Finding the share of Sb replaced by Te that gives Al3GaIn2Sb6 (Cm) a chosen lattice parameter b

For Al3GaIn2Sb6 (Cm), we search for the share of Sb replaced by Te at which the lattice parameter b equals 4.4459 Å within 0.0005 Å. All runs use PET-MAD-S 1.6 in UPET. Only 0, 5.56, 8.33 and 16.67 % are available as settings for the runs.

At 16.67 %, the first calculation yields 4.4573 Å. The run at the extreme setting returns a value above the target. This leaves settings on one side only, and the next candidate there is 8.33 %. It yields 4.4471 Å.

We continue in the same direction to 5.56 % and get 4.4459 Å. That is close enough to the target 4.4459 Å, and the search ends. It takes three runs in total.